To find out at which share of Zr replaced by Nb the lattice parameter c of Zr2SiGe (P2_1/m) equals 7.0794 Å within 0.0040 Å, a series of PBE runs was made in GPAW. Runs exist for 0, 6.25, 12.5 and 25 % and for no other settings.

The first run, at 6.25 %, gives 7.0624 Å. That is too low, and one run doesn't show which way to go, so a second run follows at 12.5 %. It gives 7.0374 Å. A straight line through the last two runs reaches the target at about 2.0 %. The nearest available setting is 0 %, which gives 7.0796 Å. It is within the tolerance, so the search is done after three runs.